Which of 11 point defects in crystals that contain molybdenum has a change in volume per atom of 3.073 %, within 0.200 %? We calculate the change in volume per atom with PET-OMat-S+D3(BJ) in UPET, one candidate at a time.

From earlier calculations we already know the distance to the site's neighbours of every candidate. Here they are:

| candidate | crystal structure | defect | mean distance to neighbours (Å) |
|---|---|---|---|
| W2Mo2Se5S3 | P3m1 | Sb-doped, cell of 36 atoms | 2.74 |
| Mo4Te2SeS5 | P3m1 | 25% Bi | 2.71 |
| MoTe4Br | P-1 | Bi-doped, cell of 24 atoms | 2.96 |
| Mo2SeS3 | C2/m | In-doped, cell of 24 atoms | 2.60 |
| WMoSe4 | Pmmn | 6.25% Bi | 2.85 |
| W3MoS8 | Pmm2 | Nb-doped, cell of 24 atoms | 2.45 |
| W3MoSe8 | Pmm2 | S-doped, cell of 24 atoms | 2.41 |
| W3MoSe6S2 | P3m1 | Cl-doped, cell of 36 atoms | 2.50 |
| W2Mo2TeS7 | P3m1 | P-doped, cell of 36 atoms | 2.44 |
| W2Mo2Se7S | Cm | I-doped, cell of 24 atoms | 2.72 |
| Mo4Se5S3 | P3m1 | 20% P | 2.43 |

Earlier results for point defects in crystals that contain molybdenum show that those with a larger distance to the site's neighbours mostly have a larger change in volume per atom. We use this to guide the choice.

1. For Nb-doped W3MoS8, our first candidate, the calculation gives 0.685 %.
2. The value is too low, so we choose In-doped Mo2SeS3, which has a larger distance to the site's neighbours of 2.60 Å. The calculation gives 3.132 %.

That is close enough to the target of 3.073 %, so the search ends with this crystal after two runs.